We look for a crystal among 14 crystals that contain aluminium whose minimum optical phonon frequency is 58.3 cm⁻¹, to within 4.0 cm⁻¹. Each candidate is calculated in turn with PBE, using Quantum ESPRESSO. The following table lists the bulk modulus of each candidate, taken from earlier calculations.

| candidate | structure | bulk modulus (GPa) |
|---|---|---|
| GaAlSb2 | P-4m2 | 48.41 |
| AlGaF6 | R-3 | 36.55 |
| Al3BP4 | P-43m | 95.02 |
| Al4AsP3 | P-43m | 77.31 |
| Al4As3P | Amm2 | 70.74 |
| Al3As2P | P3m1 | 71.54 |
| ZnAl2O4 | spinel | 189.43 |
| Al2GaInO6 | R3 | 195.52 |
| AlGa2As2P | I-4m2 | 67.95 |
| AlGa2P3 | P3m1 | 78.70 |
| YScAlN3 | P3m1 | 190.14 |
| ScAl2BiO6 | R3 | 154.45 |
| AlBAs2 | P-4m2 | 88.86 |
| Al2CdTe4 | spinel | 46.69 |

Since earlier results for crystals that contain aluminium show that a higher bulk modulus mostly goes with a higher minimum optical phonon frequency, the bulk modulus serves as a guide in this search. For Al4AsP3, the first crystal calculated, the result is 120.7 cm⁻¹. Since the value is too high, the next candidate is Al2CdTe4, with a lower bulk modulus of 46.69 GPa. Its result is 55.1 cm⁻¹. This crystal is the one sought, and the search ends with two runs in total.